## Shear strain between [001] and [110] needed for a chosen mean nearest-neighbour distance in ZnS (zinc blende)

We looked for the shear strain between [001] and [110] at which the mean nearest-neighbour distance of ZnS (zinc blende) comes to 2.3037 Å, allowing a tolerance of 0.0010 Å. Each run used PBEsol in Quantum ESPRESSO 7.5. Bear in mind that we can only look at 0, +2.25, +4.5 and +6.75 %, since those are the settings for which runs can be done here.

The first run, at 0 %, gives 2.3170 Å.
The first run sat at one end of the available settings and its value came out too high. That leaves only the settings on one side, so the next run uses +2.25 %, which gives 2.3111 Å.
A straight line through the last two runs reaches the target at about +5.1 %. The nearest available setting is +4.5 %, which gives 2.3058 Å.
The change went the right way but too little. Pushing on to +6.75 % gives 2.3008 Å.
Neither +4.5 % nor +6.75 % gives a result within the tolerance, although these two neighbours enclose the target of 2.3037 Å. A straight line between their results reaches the target near +5.4 %. The best available setting is +4.5 %, which gives 2.3058 Å.

For reference, here are the runs from this entry in the order in which they were done.

| strain (%) | mean nearest-neighbour distance (Å) |
|---|---|
| 0 | 2.3170 |
| 2.25 | 2.3111 |
| 4.5 | 2.3058 |
| 6.75 | 2.3008 |